### Tuning the minimum direct gap of In8TeSe6S (Cm) by biaxial strain in the (100) plane

The question addressed here is what biaxial strain in the (100) plane gives In8TeSe6S (Cm) a minimum direct gap of 1.14 eV, allowing a deviation of 0.03 eV. It is answered by calculations with r2SCAN+D3(BJ) in VASP. Calculations are available only at -1.6, -0.8, 0, +0.8 and +1.6 %.

At +0.8 %, the initial calculation yields 0.68 eV. The result lies too low, and one run alone does not indicate the direction of change. A second calculation at 0 % yields 0.82 eV. The last two runs, joined by a straight line, point to approximately -1.83 %. At -1.6 %, the closest available setting, the value is 1.14 eV. The tolerance is satisfied with this run, which concludes the search after three runs.